Goal: a volume per atom of 28.822 Å³ ± 0.060 Å³ for GaSb (zinc blende), by varying the pressure. Calculations: PBE, VASP 6.6.1. Runs are possible only at 0, 0.5, 1 and 2 GPa.

At 0 GPa: 30.007 Å³. So far the value is too high, and pressure lowers the volume per atom. This points to 0.5 GPa, giving 29.689 Å³. A straight line through the last two runs reaches the target near 1.86 GPa. The nearest available setting, 2 GPa, gives 28.816 Å³. This matches 28.822 Å³ within the tolerance. The search ends after three runs.